For LiCu4As2P (P4/mmm) we search for the pressure that gives a density of 6.057 g/cm³ within 0.060 g/cm³. Each run is a PET-OMAD-S calculation in UPET 0.3.1. The setup allows runs at 0, 4, 8, 12 and 16 GPa and at nothing in between.

We start at 0 GPa and get 4.894 g/cm³.

Our last value was too low, and since pressure raises the density, we know where to look next. The run at 4 GPa gives 5.252 g/cm³.

From the last two runs, a straight line predicts the target at roughly 13.0 GPa. The nearest setting on offer is 12 GPa. It yields 5.897 g/cm³.

The last step went the right way but not far enough, so we go further, to 16 GPa. It gives 6.097 g/cm³.

The result lies within the tolerance, and we stop the search at this point.